Locating the biaxial strain in the (0001) plane at which ScAlO3 (R3) attains a target mean nearest-neighbour distance

Calculations with PBEsol (Quantum ESPRESSO) are used to find the biaxial strain in the (0001) plane that brings the mean nearest-neighbour distance of ScAlO3 (R3) to 1.9280 Å, within 0.0007 Å. Calculations are available only at the following settings: -1.5, -1, -0.5 and 0 %.

The first setting, 0 %, yields 1.9334 Å.

The result so far is too high. Given that stretching a crystal usually moves its atoms apart, -1 % is chosen next and yields 1.9236 Å.

A linear fit to the two most recent results places the target near -0.55 %. At -0.5 %, the nearest setting available, the result is 1.9285 Å.

This lies within the tolerance, and the search ends.